## Finding a target density among crystals of space group R-3m that contain tin

Among 8 crystals of space group R-3m that contain tin, which one has a density of 9.59 g/cm³, within 0.10 g/cm³? I find out with PBEsol calculations in SIESTA 5.4.2, one crystal at a time. Below is the mean atomic mass of all candidates, known before the search.

| candidate | mean atomic mass (u) |
|---|---|
| Li4InAuSn2 | 72.1 |
| Ni3Sn2S2 | 68.2 |
| HfSn3S8 | 65.9 |
| Cd4SnSe3S2 | 86.9 |
| Li4InAgSn2 | 61.0 |
| Rh3Sn2S2 | 87.2 |
| Li4InCuSn2 | 55.4 |
| AuSn2 | 144.8 |

Earlier results for crystals of space group R-3m that contain tin show that those with a higher mean atomic mass mostly have a higher density. I use this to choose the next candidate. I begin the search with HfSn3S8 and obtain 4.71 g/cm³. This is too low, so I take a crystal with a higher mean atomic mass next: AuSn2, whose mean atomic mass is 144.8 u. It gives 9.63 g/cm³. It matches the target of 9.59 g/cm³ within the tolerance, so this is the crystal I was looking for.